This section shows how to search a set of 9 crystals that contain aluminium for a band gap of 4.9 eV, within 0.1 eV. The band gap of each candidate is calculated in turn with SCAN in VASP. Earlier calculations have already given the formation energy of every candidate. These values are collected in the following table.

| candidate | structure | formation energy (eV/atom) |
|---|---|---|
| HfTiAl4 | F-43m | -0.41 |
| AlNi | CsCl type | -0.79 |
| ScAl3O6 | Cm | -3.41 |
| AlCo | CsCl type | -0.68 |
| Al3BiO6 | R3 | -2.72 |
| TaAlRu | Amm2 | -0.42 |
| AlBPN | P3m1 | -0.92 |
| Al4InP5 | R3m | -0.65 |
| BaLaTiAlO6 | F-43m | -3.56 |

Earlier results for crystals that contain aluminium show that those with a higher formation energy mostly have a smaller band gap. We use this trend to guide our choice.

The first candidate is HfTiAl4, with a calculated band gap of 0.0 eV.

We are below the target, so we look for a lower formation energy. The choice falls on ScAl3O6, with -3.41 eV/atom, which gives 4.9 eV.

This is the crystal we were looking for, and the search ends here after two runs.